### Finding the biaxial strain in the (001) plane at which Ge (diamond) reaches a target in-plane stress

We look for the biaxial strain in the (001) plane that brings the in-plane stress of Ge (diamond) to 2.15 GPa (tolerance 0.20 GPa), using MACE-MPA-0 in MACE 0.3.16. Runs are possible only at -2, -1, +1 and +2 %.

We start at -1 % and get -1.19 GPa. The value so far is too low. Since more stretching needs more tensile stress, the next run uses +1 %. It gives 1.13 GPa. A linear estimate places the target at about +1.9 %. Since +2 % is the nearest available setting, the next run uses it and gives 2.16 GPa. The value falls within the tolerance. No further run is needed.

The table below lists all runs in the order in which they were made.

```
strain (%),in-plane stress (GPa)
-1,-1.19
1,1.13
2,2.16
```